## Screening crystals that contain germanium for a desired minimum direct gap

This search covers 12 crystals that contain germanium. The target is a minimum direct gap of 1.7 eV, within 0.2 eV, calculated with PBE0 in VASP for one candidate at a time. The structures used were those relaxed previously with PBE, a separate method.

The table below gives the known mean atomic mass of every candidate.

```
candidate           mean atomic mass (u)
ZnGeN2 (P2_1/c)                     41.5
SiGe2Sn (P-4m2)                     73.0
TiGe2SnO6 (P4/mmm)                  40.8
ZrHf2GeO8 (C222)                    54.1
Zn3GeTeSe2S (Pm)                    73.3
HfGeO4 (P-42_1m)                    52.5
SiGe5N8 (I-4)                       35.9
Sc2SiGeO7 (Cm)                      27.5
Hf2PdPtSiGe (Pmm2)                 126.5
Si3Ge7 (R3m)                        59.3
HfGe5N8 (I-4)                       46.7
HfGeO4 (Cmmm)                       52.5
```

For crystals that contain germanium, previous results indicate that the minimum direct gap is mostly smaller where the mean atomic mass is higher. Candidates are chosen accordingly.

The search begins with Sc2SiGeO7. Its minimum direct gap is calculated as 7.3 eV. The result exceeds the target, so the search turns to a higher mean atomic mass. With Hf2PdPtSiGe, whose mean atomic mass is 126.5 u, the value is 1.8 eV. The crystal therefore meets the requirement, and the search stops after two runs.